To see at which pressure Nb2SnO6 (P-3m1) attains a density of 6.72 g/cm³, within 0.01 g/cm³, we run a sequence of calculations with PBEsol in Quantum ESPRESSO. It is worth stating the constraint explicitly: the only settings available for runs are 0, 2, 4 and 6 GPa.

The first run, at 0 GPa, gives 6.56 g/cm³. The value so far is too low. Since pressure raises the density, the next setting should lie on the side this indicates, and so we take 4 GPa, which gives 6.72 g/cm³. That lies within the tolerance of the target, so the search ends here.